We sought, among 14 films that contain oxygen, a crystal with an ionisation energy of 6.9 eV, within 0.2 eV. The ionisation energy was calculated for one candidate at a time with r2SCAN in the unnamed code. Earlier calculations provide the mean nearest-neighbour distance for every candidate. These values are collected in the following table.

| candidate | crystal structure | film | mean nearest-neighbour distance (Å) |
|---|---|---|---|
| Sc2O3(0001) | P-3m1 | 11.1 Å | 2.108 |
| CuWO4(001) | P2/c | 5.0 Å | 1.794 |
| Th5Si5Se4O16(110) | – | 13 Å, Se at the surface | 1.846 |
| Li2SO4(100) | P2_1/c | 8.1 Å | 1.599 |
| LaTaSi2O8(100) | I-4m2 | 6.9 Å | 1.724 |
| CdSnO3(11-20) | R3c | 11.1 Å | 2.060 |
| MgO(110) | rock salt | 14.9 Å | 2.057 |
| CoAs2O6(10-11) | P-31m | 12.1 Å | 1.827 |
| LaAgSO(100) | P4/nmm | 12.3 Å | 2.447 |
| Ba3ZnN2O(110) | P4/mmm | 8.6 Å | 2.267 |
| MgAlInO4(11-20) | R3m | 6.6 Å | 1.901 |
| Mg2ZnCdO4(11-20) | P3m1 | 5.0 Å | 1.937 |
| BaO(001) | rock salt | 13.7 Å | 2.654 |
| Nb2Cu3O8(001) | P-1 | 11.5 Å | 1.881 |

Among films that contain oxygen, a larger mean nearest-neighbour distance has in earlier results mostly gone with a lower ionisation energy. The selection of candidates was guided accordingly.

1. We began with Ba3ZnN2O(110), obtaining an ionisation energy of 2.4 eV.
2. Since the result is too low, a candidate with a smaller mean nearest-neighbour distance was selected, namely Li2SO4(100) (1.599 Å), which gives 7.5 eV.
3. The last two results, connected by a straight line, point to a mean nearest-neighbour distance of around 1.678 Å. Of those remaining, LaTaSi2O8(100) lies nearest at 1.724 Å and yields 7.4 eV.
4. As the result exceeds the target, we turned to CoAs2O6(10-11), whose mean nearest-neighbour distance is larger (1.827 Å). The calculated value is 6.8 eV.

Its value matches the target of 6.9 eV within the tolerance, so this is the crystal being looked for.